**Locating a required Debye temperature among crystals of space group Pmm2**

Aim: to find which of 12 crystals of space group Pmm2 has a Debye temperature of 293.70 K, within 10.00 K. The Debye temperature is calculated with PBE in VASP 6.6.1, one candidate at a time.

Known mean atomic mass of the candidates:

| candidate | mean atomic mass (u) |
|---|---|
| Ca2ScTaO6 | 40.21 |
| Al3InSb2AsP | 68.15 |
| InAuPdPt | 153.32 |
| PtIrW2 | 188.75 |
| AlGaIn2As3P | 72.76 |
| Al4SbAsP2 | 45.82 |
| YScIn2N4 | 52.44 |
| Zn2Cd2TeSe3 | 90.01 |
| TaVN2 | 64.98 |
| BaCaHf2O6 | 63.04 |
| ZnHgSeS | 94.25 |
| Al2SbAs | 62.66 |

Earlier results for crystals of space group Pmm2 show that those with a higher mean atomic mass mostly have a lower Debye temperature. This guides the choice of candidates.

The search starts with YScIn2N4, which gives 516.41 K.

This is too high, so a crystal with a higher mean atomic mass is taken next: Zn2Cd2TeSe3, with 90.01 u. It gives 207.10 K.

Joining the two latest results by a straight line places the target near a mean atomic mass of 79.49 u. AlGaIn2As3P, with 72.76 u, is the nearest remaining candidate and yields 297.77 K.

This crystal meets the target of 293.70 K, which concludes the search after three runs.